The aim is to find, among 9 crystals that contain niobium, one with a minimum direct gap of 0.621 eV ± 0.070 eV. Candidates are calculated one by one with rev-vdW-DF2 in VASP 6.6.1. The mean nearest-neighbour distance of each candidate is known from earlier calculations:

| candidate | mean nearest-neighbour distance (Å) |
|---|---|
| K2TaNbO6 (R3m) | 2.12 |
| ScNbO4 (P-4m2) | 2.03 |
| LaNbPb2O6 (Pmm2) | 2.09 |
| NbCl3O (P4_2/mnm) | 2.19 |
| TaNbN2 (Imm2) | 2.23 |
| NbCl3O (P-42_1m) | 2.15 |
| NbReW2S8 (Pmm2) | 2.41 |
| NbAlTe4 (I222) | 2.64 |
| NbS3 (P-1) | 2.26 |

Among crystals that contain niobium, earlier results link a larger mean nearest-neighbour distance to a smaller minimum direct gap in most cases. We use this to choose.

The search begins with LaNbPb2O6. The calculated minimum direct gap is 2.014 eV.

Too high. Next is NbReW2S8, whose mean nearest-neighbour distance is larger at 2.41 Å. The result is 1.285 eV.

This is too high. A crystal with a larger mean nearest-neighbour distance is next: NbAlTe4, with 2.64 Å. It gives 0.592 eV.

That is within the tolerance, so this crystal is the one sought. The search took three runs.